The target is a band gap of 2.2 eV, within 0.2 eV. There are 14 crystals that contain oxygen to choose from. Candidates are calculated one by one, using HSE06 in VASP. The crystal structures were relaxed beforehand with PBE.

Each candidate comes with a known mean atomic mass. The values are listed here.

| candidate | structure | mean atomic mass (u) |
|---|---|---|
| Cs2VBiO4 | C2 | 73.7 |
| CaNb2Pb3O9 | P-3m1 | 66.1 |
| Sr2ZrPbO6 | Amm2 | 57.0 |
| Ba3Mn4PbO12 | P-3m1 | 51.5 |
| Ba3Sr3Pb2SO | I-42m | 113.7 |
| HfO2 | fluorite | 70.2 |
| GeSnO4 | I4_1md | 42.6 |
| MgCO3 | Pnma | 16.9 |
| HfSi3O8 | P3 | 32.6 |
| K2TiWO6 | R3m | 40.6 |
| Zr2HfTiO8 | Cm | 44.7 |
| Y2TeO2 | I4/mmm | 67.5 |
| NaLiTaNbO6 | R3 | 40.0 |
| ScInO3 | R3c | 41.6 |

Among crystals that contain oxygen, a higher mean atomic mass mostly goes with a smaller band gap. Earlier results show this. We use it to pick the next candidate.

The first calculation is for GeSnO4. It gives a band gap of 2.5 eV. That is too high. So the next crystal should have a higher mean atomic mass. The choice is Zr2HfTiO8, with a mean atomic mass of 44.7 u. It gives 4.4 eV. This step went the wrong way. Zr2HfTiO8 was chosen for its mean atomic mass, but the result moved away. The mean atomic mass alone does not decide. The search continues. Since the last result is too high, the next candidate has a higher mean atomic mass: Cs2VBiO4, at 73.7 u, giving 2.1 eV. That is close enough to 2.2 eV. So this crystal is the answer. It took three runs.